Finding a crystal with a chosen density of states near the Fermi level among crystals of space group P3m1 that contain palladium

Among 13 crystals of space group P3m1 that contain palladium, one with a density of states near the Fermi level of 0.75 states/eV per atom is sought. The tolerance is 0.02 states/eV per atom. Calculations run one by one with VASP and PBE. The following table shows the volume per atom for each candidate. The values come from earlier calculations.

| candidate | volume per atom (Å³) |
|---|---|
| Fe2Co3Pd | 12.1 |
| Pd2RuMo3Si3 | 16.8 |
| InAuPdSn | 21.9 |
| CdPdPtSb | 20.8 |
| Co3Cu2Pd | 12.2 |
| PdPtBiSb | 22.4 |
| PdPtAsI | 21.6 |
| NiPdTeSe | 18.8 |
| Fe2Co7Pd | 11.6 |
| CoNiPd | 12.6 |
| In2Pd2Bi | 22.4 |
| AgPd | 16.4 |
| PdPtSbAs | 19.7 |

The choice of candidate follows a rule for crystals of space group P3m1 that contain palladium. In earlier results, a larger volume per atom mostly came with a lower density of states near the Fermi level.

For Fe2Co3Pd, the first candidate, the density of states near the Fermi level is 1.00 states/eV per atom. The value is too high. The search moves to a larger volume per atom. For AgPd, with 16.4 Å³, the result is 0.74 states/eV per atom. With this result the search is complete after two runs. This crystal is the answer.